For Cs2InAgBr6 (Fm-3m), the pressure is changed until the maximum zone-centre phonon frequency without LO shift comes to 228 cm⁻¹, within 3 cm⁻¹. Method: PBEsol. Program: VASP. Runs are available only at 0, 1.5, 3, 4.5 and 6 GPa.

First run: 6 GPa, giving 234 cm⁻¹.

Since the first value was too high and came from an end setting, the search can only move one way. It moves to 3 GPa, which gives 205 cm⁻¹.

The target lies between the results at 3 GPa and 6 GPa. So the next run is at 4.5 GPa, between them. It gives 220 cm⁻¹.

No available setting hits 228 cm⁻¹. Between 4.5 GPa and 6 GPa the result crosses the target, but both ends fall outside the tolerance. Nearest: 6 GPa, 234 cm⁻¹. Straight-line estimate: about 5.4 GPa.